# Worked example: the pressure at which GaBN2 (P-62m) reaches a given volume per atom

We wish to know the pressure at which the volume per atom of GaBN2 (P-62m) comes to 11.36 Å³, give or take 0.03 Å³. Calculations with rev-vdW-DF2, carried out in Quantum ESPRESSO 7.5, will settle the question. The calculations can be carried out only at the following settings: 0, 0.5, 1 and 2 GPa.

At 0 GPa the calculation gives 11.55 Å³. As the current value is too high and pressure lowers the volume per atom, the search moves to 1 GPa. This gives 11.21 Å³.

The straight line through the last pair of points crosses the target at about 0.56 GPa, so the next run is at 0.5 GPa, the nearest setting. It yields 11.36 Å³. This is within the tolerance, so the search stops here.

The table that follows lists each run in turn, in the order in which it was made.

\begin{tabular}{lr}
\hline
pressure (GPa) & volume per atom (Å³) \\
\hline
0 & 11.55 \\
1 & 11.21 \\
0.5 & 11.36 \\
\hline
\end{tabular}